The density of Ba3ZrRu2O9 (P6_3/mmc) as a function of biaxial strain in the (0001) plane

Calculations with PET-OMAD-S, done in UPET, are used to find the biaxial strain in the (0001) plane at which the density of Ba3ZrRu2O9 (P6_3/mmc) comes to 7.01 g/cm³, within a tolerance of 0.02 g/cm³. For reference, the available settings are -3.6, -2.4, -1.2 and 0 %, and no others.

At 0 %, the first calculation yields 6.90 g/cm³. So far the result is too low, and stretching a crystal usually lowers its density. The search therefore continues with -2.4 %, and the value becomes 7.11 g/cm³. A linear estimate from the last two runs puts the target near -1.3 %. The closest setting that can be used is -1.2 %, and it gives 7.00 g/cm³. This lies within the tolerance, so the search ends after three runs.